## Finding one of the magnesium vacancies with the wanted defect formation energy

The question for this part of the work was which of 12 magnesium vacancies reaches a defect formation energy of 2.63 eV, within 0.30 eV. We answered it with PET-OMat-S calculations in UPET 0.3.1, one candidate after another.

The table below lists the outward shift of the neighbours of the candidates, taken from calculations carried out earlier.

```
candidate	crystal structure	defect	mean outward shift of neighbours (Å)
Mg2Zn3Te4Se	R3m	Mg vacancy (next to 4 Te), cell of 29 atoms	-0.261
Mg2Si	antifluorite	Mg vacancy, cell of 23 atoms	0.045
Mg2GeSnO6	R3	Mg vacancy (site 2 of 2), cell of 39 atoms	0.141
Mg2SiO4	spinel	Mg vacancy, cell of 55 atoms	0.110
Mg7Te6Se	R-3m	Mg vacancy (site 4 of 4), cell of 41 atoms	0.025
Mg3B2O6	Pnnm	Mg vacancy (site 1 of 2), cell of 43 atoms	0.150
MgSe	rock salt	Mg vacancy, cell of 53 atoms	0.061
MgAg2SiS4	I-4	Mg vacancy, cell of 31 atoms	-0.087
Mg4SiSnO8	P2/m	Mg vacancy (5-fold site), cell of 27 atoms	0.157
Mg6ZnCdO8	P4/mmm	Mg vacancy (site 1 of 3), cell of 31 atoms	0.165
Mg2SiGeN4	P2_1	Mg vacancy (site 2 of 2), cell of 31 atoms	0.132
MgCuSi	P-62m	Mg vacancy, cell of 26 atoms	-0.046
```

The selection was guided by the trend seen earlier for magnesium vacancies, in which a larger outward shift of the neighbours mostly comes with a higher defect formation energy.

We began with the Mg vacancy in Mg2SiGeN4 and obtained a defect formation energy of 6.16 eV. The result was too high. We therefore chose a candidate with a smaller outward shift of the neighbours, the Mg vacancy in MgCuSi with -0.046 Å, and obtained 1.38 eV. The last two results, joined by a straight line, suggest an outward shift of the neighbours of about 0.001 Å. The nearest remaining candidate is the Mg vacancy in Mg7Te6Se (0.025 Å), for which we found 2.43 eV. The search therefore stopped with this crystal as the one being looked for.